The task is to find the pressure at which the minimum direct gap of HfO2 (fluorite) reaches 3.915 eV, to within 0.005 eV. Calculations with PBE in Quantum ESPRESSO are used to answer it. For this study, calculations are possible at 0, 3, 6 and 9 GPa and at no other setting.

Starting at 0 GPa, the value obtained is 3.882 eV.

Starting from an extreme setting produced a value that is too low, so every remaining candidate lies on the opposite side. Running 3 GPa next yields 3.915 eV.

That is close enough to the target, and the search stops at this point.